Selection from crystals that contain gold for a given mean nearest-neighbour distance

Goal: among 12 crystals that contain gold, one with a mean nearest-neighbour distance of 2.75 Å, within 0.03 Å. Candidates run one by one with SevenNet-0 in SevenNet.

The candidates, with mean atomic mass as already known:

```
candidate,mean atomic mass (u)
Au6Si2B (P-62m),138.8
AlAu2PbO4 (P-6m2),86.5
CsLiAu2Cl6 (I-4m2),74.6
Gd2AuSb4 (P-4m2),142.6
ScAuSe2 (R-3m),100.0
Au2ClO3 (R-3m),79.6
Ni2AuSn3 (P6_3/mmc),111.7
HfAu7Pt (Imm2),194.7
PrAl2Au2 (P4/nmm),117.8
Tl2AgAuO4 (P-6m2),97.2
Zr6CuAu2 (C2/m),111.6
Au2HgSiTe3S (Cm),129.7
```

Among crystals that contain gold, a higher mean atomic mass has mostly gone with a larger mean nearest-neighbour distance in earlier results. The choice follows this.

1. The first candidate, Gd2AuSb4, gives 2.98 Å.
2. The result is too high, so PrAl2Au2 follows, its mean atomic mass lower at 117.8 u. Result 2.73 Å.

This crystal meets the target of 2.75 Å within tolerance. Search ends.